Search among crystals with the rock-salt structure for a prescribed phonon-limited electron mobility at 300 K

Which of 9 crystals with the rock-salt structure has a phonon-limited electron mobility at 300 K of 51.5 cm²/(V s) within 3.0 cm²/(V s)? To answer this, the phonon-limited electron mobility at 300 K was calculated candidate by candidate using PBEsol in Quantum ESPRESSO. Mobilities combine HSE06 bands (VASP) with GGA electron–phonon couplings (Quantum ESPRESSO).

Earlier calculations give the following values of the effective electron mass for the candidates.

| candidate | electron mass (mₑ) |
|---|---|
| CaS | 0.397 |
| MgSe | 0.288 |
| CaTe | 0.328 |
| CaSe | 0.373 |
| SrS | 0.400 |
| SrSe | 0.371 |
| BaTe | 0.348 |
| SrTe | 0.329 |
| MgS | 0.342 |

Earlier results for crystals with the rock-salt structure show that those with a larger effective electron mass mostly have a lower phonon-limited electron mobility at 300 K. This trend guided the choice of candidates.

The search starts with SrTe, which gives 71.0 cm²/(V s). Too high. Moving to a larger effective electron mass, the next candidate is BaTe (0.348 mₑ), which yields 55.5 cm²/(V s). Since the value exceeds the target, SrSe was taken next because of its larger effective electron mass of 0.371 mₑ. The result is 52.7 cm²/(V s). This crystal meets the criterion, and the search stops here.